## Finding the share of Mg replaced by Cd that gives MgO (rock salt) its target density

We look for the share of Mg replaced by Cd that gives MgO (rock salt) a density of 5.9 g/cm³, to within 0.2 g/cm³, using SevenNet-l3i5 in SevenNet 0.13.0. The only settings we can calculate are 0, 25, 50, 75 and 100 %.

We begin with 0 %, which yields 3.5 g/cm³.

The first run uses a setting at the edge of the range and falls short. With settings left on one side only, the search moves to 50 %, which yields 5.8 g/cm³. This is within the tolerance, so the search stops here.